The question here concerns LiNbO3 (R3c): what biaxial strain in the (0001) plane brings its minimum optical phonon frequency to 148 cm⁻¹, give or take 2 cm⁻¹? Calculations with PET-MAD-S 1.6, carried out in UPET 0.3.1, provide the answer. In answering it, we can draw only on calculations at -3, -1.5, 0, +1.5 and +3 %, the settings at which runs are possible.

The first run, at 0 %, gives 159 cm⁻¹. The result is too high, but a single run leaves the direction open. A second calculation at +3 % gives 137 cm⁻¹. Drawing a straight line through the two latest results, we expect the target near +1.5 %. We therefore run at +1.5 %, the closest setting available, and obtain 147 cm⁻¹. Since this is within the tolerance, no further runs are needed, and the search ends after three runs.